We want the pressure at which the volume per atom of Si2SnCO8 (C2) reaches 12.32 Å³, within 0.10 Å³, and we find it with PBE calculations in VASP. The runs are limited to 0, 2, 4 and 6 GPa, and nothing in between.

At 0 GPa, our first calculation gives 12.74 Å³. Right now we are too high. Here the physics helps: pressure lowers the volume per atom. That points us to 4 GPa, which gives 11.60 Å³. Fitting a straight line to the last two results, we land at roughly 1.5 GPa. The closest setting is 2 GPa, and there we get 12.09 Å³. The results for the neighbouring settings 0 GPa and 2 GPa straddle 12.32 Å³, but neither comes within the tolerance. 2 GPa is the closer of the two and gives 12.09 Å³. Joining the two results with a straight line, we reach 12.32 Å³ at about 1.3 GPa.